This section looks for the biaxial strain in the (0001) plane at which the volume per atom of CrWMo2N4 (P3m1) comes to 9.612 Å³ (to within 0.010 Å³). The calculations use MACE-MPA-0 in MACE. The choice of settings is limited to -1.5, -1, -0.5 and 0 %, and no further values can be calculated.

A first calculation at 0 % yields 9.677 Å³.

So far the result is too high. Given that stretching a crystal usually gives it more volume, the setting on the side indicated is −1 %, and it yields 9.548 Å³.

A linear estimate from the last two runs puts the target at roughly −0.50 %. We therefore run at −0.5 %, the closest available setting, and obtain 9.613 Å³.

The result falls within the tolerance, so no further runs are needed. In all, three runs were made.